## Adjustment of strain along [001] under uniaxial stress to obtain a prescribed uniaxial stress for Nb2Co2SiGe (P-4m2)

This section describes a search for the strain along [001] under uniaxial stress that brings the uniaxial stress of Nb2Co2SiGe (P-4m2) to 2.55 GPa, with a tolerance of 0.50 GPa. All runs use MACE-MPA-0 in MACE. No setting other than -2.4, -1.2, +1.2 and +2.4 % can be used in a run.

At -1.2 %, a value of -2.46 GPa is obtained in the first run. So far the result is too low. It is known that more stretching needs more tensile stress. The search is therefore moved to +2.4 %, and 4.59 GPa is obtained. A linear estimate places the target at about +1.4 %. Since +1.2 % is the nearest setting available, the next run is made there, with a result of 2.34 GPa. This result is accepted as within the tolerance, and the search is concluded.